Target: a band gap of 4.307 eV for SiO2 (P6_3/mmc), within 0.200 eV. The share of Si replaced by Ge is varied in PBE runs with GPAW 26.7.0. The only available settings are 0, 25, 50, 75 and 100 %.

The search starts at 50 %, which gives 3.796 eV. Too low. One run gives no direction, so the second is at 100 %, giving 2.199 eV.

The linear estimate from the last two runs is about 34 %, so the next run is at 25 %, the nearest setting: 4.367 eV. The run at 25 % gives 4.367 eV, which meets the target of 4.307 eV.